This part of the report searches 11 crystals of three elements for one with a mean nearest-neighbour distance of 2.1165 Å, within 0.0300 Å, and the mean nearest-neighbour distance of each candidate is calculated in turn with MACE-MPA-0 in MACE.

Each candidate is listed below together with its mean atomic mass, which was known in advance.

| candidate | structure | mean atomic mass (u) |
|---|---|---|
| Al6Pt5Ru | C2/m | 103.20 |
| TiNb2Ru3 | P4/mmm | 89.48 |
| K2CoF4 | I4/mmm | 30.45 |
| WMoN | R3m | 97.93 |
| Hf3GeO8 | P4/mmm | 61.34 |
| MgNiO2 | R-3m | 28.75 |
| Mn2SbCl | P-6m2 | 66.77 |
| Li6NiPb2 | P-62m | 57.19 |
| ScAlO3 | P3m1 | 23.99 |
| YAl3Ni | Pnma | 45.71 |
| YAlO3 | I4/mcm | 32.78 |

For crystals of three elements, earlier results indicate that a higher mean atomic mass usually goes together with a larger mean nearest-neighbour distance. This helped in deciding which candidate to try.

The search begins with K2CoF4, for which the calculation gives 2.2421 Å.

Since the result is too high, I chose a crystal with a lower mean atomic mass next, namely ScAlO3 (23.99 u), and it gives 1.8927 Å.

A linear estimate from the last two results places the target near a mean atomic mass of 28.13 u. Among the candidates left, MgNiO2 is closest at 28.75 u, and its result is 2.1274 Å.

As this falls within the allowed deviation from 2.1165 Å, this crystal is the one that was sought, and the search stopped here.